Biaxial strain in the (001) plane required for a target strain normal to the plane of MoSiGe (I4mm)

Target: a strain normal to the plane of 1.53 % for MoSiGe (I4mm), within 0.10 %, set by biaxial strain in the (001) plane. Runs use PBEsol in GPAW. The choice of setting is restricted to -3, -1.5, +1.5 and +3 %.

A first run at −1.5 % yields 0.71 %.

The value so far is too low. Since a crystal that is stretched in a plane usually gets thinner across it, the next setting is −3 %, which gives 1.52 %.

This meets the target within the tolerance, and no further runs are needed.